Finding a crystal with a given minimum direct gap among crystals that contain gallium

vdW-DF-cx calculations in SIESTA, done one candidate at a time, are used to find which of 16 crystals that contain gallium has a minimum direct gap within 0.1 eV of 2.3 eV.

For each candidate, the volume per atom is available from earlier calculations:

```
candidate          structure  volume per atom (Å³)
AlGa2SbAs2                Cm                  25.5
Ga3Fe               P4_2/mnm                  15.8
AlGa2As2P                 Cm                  22.6
LaGaO3      cubic perovskite                  11.8
GaAlAs2                  R3m                  24.0
GaAgO2              P6_3/mmc                  12.2
GaIn3O6                   R3                  12.2
GaAgO2                  R-3m                  12.2
GaN                 wurtzite                  11.7
GaInCu2O4              P-3m1                  12.6
Ga2InN3                 P3m1                  13.1
AgGaS2                 P-4m2                  21.5
GaP                 wurtzite                  20.8
AlGa2N3                 P3m1                  11.3
Sc2GaInS6                 R3                  20.7
GaInS2                   R3m                  24.1
```

The choice is guided by earlier results for crystals that contain gallium, in which a larger volume per atom mostly goes with a smaller minimum direct gap.

1. The first candidate is Ga3Fe, and its minimum direct gap comes out as 0.6 eV.
2. The value is too low. AlGa2N3, whose volume per atom is smaller at 11.3 Å³, comes next and gives 2.3 eV.

That is within the tolerance, so the search ends with this crystal.